Which of these 10 films that contain zinc has a work function of 4.272 eV, within 0.030 eV? We calculate the work function one candidate at a time with PBE in GPAW. Here is the mean nearest-neighbour distance of each candidate, as found in earlier calculations.

```
candidate       crystal structure                     film  mean nearest-neighbour distance (Å)
MnZn(110)               CsCl type                    8.5 Å                               2.6005
Li3Zn2Al5(110)                  –  11 Å, Zn at the surface                               2.7251
ZnCd(11-20)                     –   9 Å, Cd at the surface                               2.7340
Ti2ZnSi(110)                 Pmmm                    6.8 Å                               2.7007
BaZn2Al2(100)                   –   9 Å, Zn at the surface                               2.8187
ZnSnN2(11-20)               P-6m2                    5.5 Å                               2.0693
MgZnIn(001)                     –  10 Å, In at the surface                               2.8709
ZnCu(110)               CsCl type                    6.3 Å                               2.5496
NbZn3(111)             Cu3Au type                    6.8 Å                               2.7137
Ta6Zn2Ga7(100)                  –  10 Å, Zn at the surface                               2.7117
```

We can use what is known for films that contain zinc. In earlier results, those with a larger mean nearest-neighbour distance mostly had a smaller work function, so that is how we pick. Starting with ZnCu(110), we get 4.575 eV. Too high. We move to a larger mean nearest-neighbour distance and take Li3Zn2Al5(110), with 2.7251 Å, which gives 4.224 eV. A straight line through the last two results puts the target at a mean nearest-neighbour distance of about 2.7011 Å. The nearest remaining candidate is Ti2ZnSi(110), at 2.7007 Å, and it gives 4.267 eV. So this crystal is the one we were looking for.